The question is at which strain along [001] under uniaxial stress the uniaxial stress of KLaRu2O6 (P4/mmm) reaches -2.02 GPa, within 0.40 GPa. I answered it with SevenNet-0 calculations in SevenNet. Runs are restricted to the following settings: -2.4, -1.2, +1.2 and +2.4 %.

The first run, at +1.2 %, gives 2.01 GPa.

So far the value is too high. The next setting follows from the fact that more stretching needs more tensile stress, which points to -1.2 %. Its result is -2.11 GPa.

This is close enough to -2.02 GPa, and the search ends after two runs.

An interpolation between the runs puts the exact value of -2.02 GPa at roughly -1.15 %.